**Finding the share of S replaced by Se that gives TaCu3S4 (P-43m) its wanted density**

This search asks at which share of S replaced by Se TaCu3S4 (P-43m) reaches a density of 6.0 g/cm³, within 0.1 g/cm³. VASP 6.6.1 with r2SCAN supplies the values. Only the settings 0, 25, 50, 75 and 100 % are available for a run, and the search stays within them.

The first run, at 0 %, gives 5.0 g/cm³.

The search starts at the end of the available range, but the value there is too low. As a result, every remaining candidate lies on one side, and 50 % comes next. It yields 5.7 g/cm³.

A linear estimate gives about 71 %. Since 75 % is the nearest available setting, we run it and get 6.0 g/cm³.

With 6.0 g/cm³ at 75 %, the result lies close enough to 6.0 g/cm³, and the search ends after three runs.